This section finds the biaxial strain in the (001) plane that gives Cu2ZnSnS4 (I-4) a mean nearest-neighbour distance of 2.3105 Å, within 0.0009 Å. All runs used r2SCAN as implemented in VASP 6.6.1. Only -2.4, -1.6, -0.8 and 0 % are available as settings for the runs.

Starting at 0 %, we obtain 2.3221 Å. The current result is too high. Because stretching a crystal usually moves its atoms apart, the search moved to −0.8 %, which gave 2.3173 Å. From a straight line through the last two results, the target lies at about −1.93 %. At −1.6 %, the closest setting, the value is 2.3125 Å. The value moved toward the target but did not reach it. The next run, at −2.4 %, gives 2.3079 Å. The target of 2.3105 Å lies between the results for −2.4 % and −1.6 %. These settings are neighbours. Neither result is within the tolerance, so the search ends without a match. The closest result, 2.3125 Å, came from −1.6 %. Interpolating linearly between the two gives about −1.95 %.